BaSnO3 (cubic perovskite), bulk modulus. Want 159.0 GPa, within 5.0 GPa. Will scan pressure. PBE calculations in VASP 6.6.1. Settings are limited to 0, 5, 10 and 20 GPa. Other values cannot be run.

Started at 0 GPa. Result: 137.7 GPa.

The first run used the setting at one end of the range. Its value was too low. Only settings on one side are left, so 10 GPa is next. It gives 185.4 GPa.

By a straight line through the last two points, the target lies at about 4.5 GPa. The run at 5 GPa, the closest setting available, gives 162.4 GPa.

That is within the tolerance. We stop here.

Here are the runs in the order they were done.

| pressure (GPa) | bulk modulus (GPa) |
|---|---|
| 0 | 137.7 |
| 10 | 185.4 |
| 5 | 162.4 |